The task is to find, among 10 crystals that contain arsenic, one with an effective hole mass of 1.680 mₑ ± 0.060 mₑ. The candidates are calculated one after another with PBE in VASP 6.6.1. The table below gives the minimum direct gap of every candidate, taken from earlier calculations.

| candidate | structure | minimum direct gap (eV) |
|---|---|---|
| Al2Ga4As3P3 | P3m1 | 0.812 |
| MgSiAs2 | Pna2_1 | 1.491 |
| Cs2AgAsCl6 | Fm-3m | 2.321 |
| HfTl2As2S6 | P-3 | 1.924 |
| NbTl6AsSe8 | P-43m | 1.156 |
| Al2GaSbAs2 | Cm | 0.659 |
| Ba3AsPO8 | R3m | 4.328 |
| Sb2As2Te5Se | Pm | 0.383 |
| Al4SbAs3 | Cm | 0.957 |
| B3Sb2As | P3m1 | 0.617 |

For crystals that contain arsenic, earlier results indicate that a larger minimum direct gap mostly goes with a larger effective hole mass. The search uses this relation. First, Al2Ga4As3P3 is calculated, with an effective hole mass of 0.199 mₑ. The value is too low. Moving to a larger minimum direct gap, we calculate Cs2AgAsCl6, whose minimum direct gap is 2.321 eV, and obtain 0.447 mₑ. The result is below the target. The next candidate should have a larger minimum direct gap, and Ba3AsPO8 (minimum direct gap 4.328 eV) gives 2.774 mₑ. Taken together, the results so far and the rule that guided the search place the wanted crystal at a minimum direct gap between 2.321 eV and 4.328 eV. None of the untried candidates falls in that range, so the search ends without a match. The closest result was that of Ba3AsPO8, at 2.774 mₑ.